**Picking one of the crystals of space group Cm that contain nitrogen by its maximum zone-centre phonon frequency without LO shift**

The task: among 12 crystals of space group Cm that contain nitrogen, find one whose maximum zone-centre phonon frequency without LO shift is 784 cm⁻¹, within 20 cm⁻¹. We run MACE-MPA-0 in MACE 0.3.16 for one crystal at a time. Here is the mean atomic mass of each candidate. These values are already known.

| candidate | mean atomic mass (u) |
|---|---|
| Al6PN5 | 22 |
| Al5AsP2N2 | 30 |
| ZrNb2CrN4 | 48 |
| Ga6PN5 | 43 |
| Ta3Nb3CN5 | 75 |
| B5AsP2N2 | 22 |
| In6PN5 | 66 |
| Al2GaIn3N6 | 46 |
| Ga3B3AsN5 | 32 |
| Zr2HfTi3N6 | 49 |
| B6PN5 | 14 |
| B2PN | 17 |

We can lean on earlier results for crystals of space group Cm that contain nitrogen. In those, crystals with a higher mean atomic mass mostly had a lower maximum zone-centre phonon frequency without LO shift. The choice follows this trend.

1. Our first calculation is for In6PN5. It gives 518 cm⁻¹.
2. This is too low, so we go to a crystal with a lower mean atomic mass. That is Ga6PN5, with 43 u. Its result is 553 cm⁻¹.
3. Too low. The next candidate should have a lower mean atomic mass. We choose Al6PN5, whose mean atomic mass is 22 u, and get 746 cm⁻¹.
4. A linear estimate through the last two points gives a mean atomic mass of about 18 u. Among the remaining crystals, B2PN is nearest (17 u). We get 784 cm⁻¹.

So the search ends here, after four runs. This is the crystal we wanted.